The aim is to find the biaxial strain in its plane at which the mean nearest-neighbour distance of Ge2Bi3SbTe8 (single layer) reaches 3.0040 Å, to within 0.0030 Å. This is answered with PBEsol calculations in VASP 6.6.1. The set of permitted settings is limited to -3, -1.5, 0, +1.5 and +3 %, and any run must use one of these.

The search begins at 0 %, where the value is 2.9813 Å.

The value so far is too low. Since stretching a crystal usually moves its atoms apart, the next setting lies on the side this indicates, and +3 % gives 3.0041 Å.

This is within tolerance of the target, so the search ends here.

An interpolation between runs places the exact value of 3.0040 Å at around +2.99 %.